This section describes a search for the share of Be replaced by Hf that brings the volume per atom of Be (hcp) to 21.482 Å³, with a tolerance of 0.700 Å³. All runs use PBEsol in VASP. No setting other than 0, 12.5, 50, 75 and 100 % can be used in a run.

At 12.5 %, a value of 10.518 Å³ is obtained in the first run. This value is below the target. Since the direction of the required change cannot be inferred from a single run, a second run is made at 50 %, which gives 14.765 Å³.

The value moved toward the target without reaching it. The setting is therefore advanced further, to 75 %, where 18.212 Å³ is obtained. A linear estimate places the target at about 99 %. Since 100 % is the nearest setting available, the next run is made there, with a result of 21.517 Å³. This is within the tolerance around the target of 21.482 Å³, and the search is ended after four runs.